The question was at which pressure the mean nearest-neighbour distance of KSbF6 (P4_2/mcm) reaches 1.9558 Å, within 0.0030 Å. I answered it with PET-OMat-S calculations in UPET. For the setting itself, the options are limited to 0, 2.5, 5 and 10 GPa.

I started at 0 GPa, which gave 2.0147 Å. With the current value too high, and given that pressure usually brings the atoms closer together, the sensible next step was 2.5 GPa. It produced 1.9913 Å. From a linear estimate through the last two runs, the target should be at about 6.3 GPa. At 5 GPa, the nearest available setting, the result was 1.9761 Å. Drawing a straight line through the last two results puts the target near 8.3 GPa, so I went to the closest setting, 10 GPa, and got 1.9548 Å. With that, the target of 1.9558 Å is met within the tolerance, and the search is done.

The table that follows lists the same runs again, in the order in which they were made.

| pressure (GPa) | mean nearest-neighbour distance (Å) |
|---|---|
| 0 | 2.0147 |
| 2.5 | 1.9913 |
| 5 | 1.9761 |
| 10 | 1.9548 |